At which pressure does the lattice parameter a of TiRuBi2O6 (C2/m) come to 5.9099 Å? We accept results within 0.0200 Å. The calculations use r2SCAN in VASP 6.6.1. The runs are limited to 0, 4, 8, 12 and 16 GPa.

We start at 0 GPa. The result is 6.0058 Å. The result was too high, so the setting had to change. From physics, pressure usually shortens the lattice parameters. This points to 8 GPa, which gave 5.8200 Å. A linear estimate from the last two runs gives about 4.1 GPa. The closest setting we have is 4 GPa. The run there gives 5.9096 Å. This result is within the tolerance. The search took three runs in total.